Candidates among crystals of space group I4/mcm for a set density

Among 13 crystals of space group I4/mcm, we look for one with a density of 9.30 g/cm³ ± 0.30 g/cm³. Candidates are calculated one by one with HSE06 in the unnamed plane-wave code. The table lists the known mean atomic mass of every candidate.

```
candidate  mean atomic mass (u)
CoSn2                        99
RuGe2                        82
RuSn2                       113
Ti2Ni                        51
In2Cu                        98
BaZrO3                       55
Ir3Ge                       162
Zr2Ni                        80
Mn2P                         47
Ba3GaO5                      62
CoMo2                        84
Hf2Ni                       139
Hf2Co                       139
```

Among crystals of space group I4/mcm, a higher mean atomic mass has mostly gone with a higher density in earlier results, and the search uses this.

We begin with Mn2P. Its density comes out as 7.52 g/cm³. Since the value falls short of the target, we pick Ba3GaO5, with a higher mean atomic mass of 62 u. Its result is 6.05 g/cm³. Contrary to what its mean atomic mass suggests, the value for Ba3GaO5 moved away from the target. Factors other than the mean atomic mass matter, and the search goes on. Since the value falls short of the target, we pick In2Cu, with a higher mean atomic mass of 98 u. Its result is 8.13 g/cm³. A straight line through the last two results puts the target at a mean atomic mass of about 118 u. Of the remaining candidates, RuSn2 comes nearest (113 u) and gives 9.73 g/cm³. A linear estimate from the last two results places the target near a mean atomic mass of 109 u. The closest candidate left is CoSn2, at 99 u, which yields 9.27 g/cm³. This crystal is the one that was looked for, so the search ends after five runs.